Finding the biaxial strain in the (0001) plane that gives Al4Se3S (P3m1) a chosen minimum direct gap

We want to find the biaxial strain in the (0001) plane at which Al4Se3S (P3m1) has a minimum direct gap of 2.48 eV, within 0.03 eV. To find it, we use calculations with r2SCAN+D3(BJ), carried out in VASP 6.6.1. Before these calculations, the structures had been relaxed with another method, PBE+D3(BJ). Calculations are available only at the following settings: -1.5, 0, +1.5 and +3 %.

At 0 %, the first calculation gives 2.76 eV. The result is too high, but one run says nothing about the direction. A second run at +3 % gives 2.11 eV. From a straight line through the two most recent results, the target lies at about +1.3 %. So the next run is at +1.5 %, the nearest available setting. It gives 2.47 eV. The result lies within the tolerance, so no further runs are needed.